We seek, among 8 crystals that contain chlorine, a crystal with a bulk modulus of 15.48 GPa. A deviation of 1.00 GPa is accepted. Each candidate is calculated separately with PBEsol+D3, using SIESTA. The mean nearest-neighbour distance of each candidate is known from earlier calculations. The values are listed below.

```json
[
  {"candidate": "CsKAgSbCl6", "structure": "F-43m", "mean nearest-neighbour distance (Å)": 2.810},
  {"candidate": "MgCl2", "structure": "CdI2 type", "mean nearest-neighbour distance (Å)": 2.507},
  {"candidate": "NaClO3", "structure": "P2_1/m", "mean nearest-neighbour distance (Å)": 1.698},
  {"candidate": "Rb4ClF3", "structure": "Pm-3m", "mean nearest-neighbour distance (Å)": 2.961},
  {"candidate": "Rb3BrCl2", "structure": "P-3m1", "mean nearest-neighbour distance (Å)": 3.310},
  {"candidate": "Ca2AsCl", "structure": "R-3m", "mean nearest-neighbour distance (Å)": 2.884},
  {"candidate": "Rb4HCl3", "structure": "P4/mmm", "mean nearest-neighbour distance (Å)": 3.154},
  {"candidate": "AgBiPCl", "structure": "R3m", "mean nearest-neighbour distance (Å)": 2.714}
]
```

Earlier results for crystals that contain chlorine show a pattern. Those with a larger mean nearest-neighbour distance mostly have a lower bulk modulus. This guides the choice of candidates. The search starts with MgCl2, which gives 26.24 GPa. The result lies above the target. We therefore turn to a crystal with a larger mean nearest-neighbour distance: CsKAgSbCl6, at 2.810 Å. Its value is 42.26 GPa. Contrary to the guide, CsKAgSbCl6 took us further from the target. Evidently the mean nearest-neighbour distance does not decide everything. We go on. To bring the value down, the search moved to a larger mean nearest-neighbour distance: Rb3BrCl2, with 3.310 Å, gave 14.87 GPa. With this result the target is met. The search ends here.